The question is at which share of N replaced by Se the density of states near the Fermi level of Zr4HfTiN6 (Cm) reaches 0.372 states/eV per atom. A tolerance of 0.005 states/eV per atom is allowed. Calculations with r2SCAN in the unnamed plane-wave code answer it. Only the following settings can be computed: 0, 5.56, 8.33 and 16.67 %.

First run: at 0 %, the value is 0.282 states/eV per atom.

An extreme setting was tried first. The value there is too low. Only one direction is left open. Setting 8.33 % is run next. It yields 0.321 states/eV per atom.

A linear estimate puts the target at about 19.2 %. The closest setting we can use is 16.67 %. This yields 0.372 states/eV per atom.

This is close enough. The search is complete after three runs.